Which of the crystals that contain oxygen comes closest to the wanted band gap

Which of 10 crystals that contain oxygen has a band gap of 3.7 eV, within 0.2 eV? To find out, we calculate the band gap for one candidate after another with PBEsol in Quantum ESPRESSO 7.5.

Below is the formation energy of every candidate as obtained in earlier calculations.

| candidate | structure | formation energy (eV/atom) |
|---|---|---|
| ZnCdO2 | Cm | -1.212 |
| Mg2Zn2CdO5 | R3m | -1.822 |
| LaGaO3 | Pnma | -2.785 |
| HfSnO3 | P4mm | -2.551 |
| La4NiCuO8 | Cmmm | -2.694 |
| TiSiO4 | F-43m | -2.952 |
| BaAlGaO3F2 | P-62c | -2.923 |
| SrCaHf2O6 | P4/mmm | -3.383 |
| TaAlO4 | Pbcn | -3.007 |
| MgZnO2 | F-43m | -2.061 |

The choice is guided by a pattern seen in earlier results for crystals that contain oxygen: a higher formation energy mostly comes with a smaller band gap.

The first candidate is ZnCdO2, and its band gap comes out as 0.0 eV. Because the result is too low, we choose HfSnO3 next, whose formation energy of -2.551 eV/atom is lower. Its value is 1.3 eV. Below target. The next choice is SrCaHf2O6, with a lower formation energy of -3.383 eV/atom. Its result is 3.7 eV. This is the crystal we were looking for, so the search ends here, after three runs.